**Dependence of the density of ZnSnAs2 (I-42d) on pressure**

This entry determines the pressure at which the density of ZnSnAs2 (I-42d) reaches 5.77 g/cm³, within 0.03 g/cm³, using PET-OMat-S calculations in UPET. The data cover the settings 0, 1.5, 3 and 6 GPa and no others.

At 0 GPa, the starting point, the result is 5.26 g/cm³. It is known that pressure raises the density. With the current value too low, the next run uses 3 GPa and yields 5.54 g/cm³. The last two runs, joined by a straight line, point to roughly 5.5 GPa. 6 GPa is the closest setting available and yields 5.77 g/cm³. Here the result is close enough to 5.77 g/cm³ to fall within the tolerance, which ends the search.

The runs described above are listed below in the order in which they were made.

```json
[
  {"pressure (GPa)": 0, "density (g/cm³)": 5.26},
  {"pressure (GPa)": 3, "density (g/cm³)": 5.54},
  {"pressure (GPa)": 6, "density (g/cm³)": 5.77}
]
```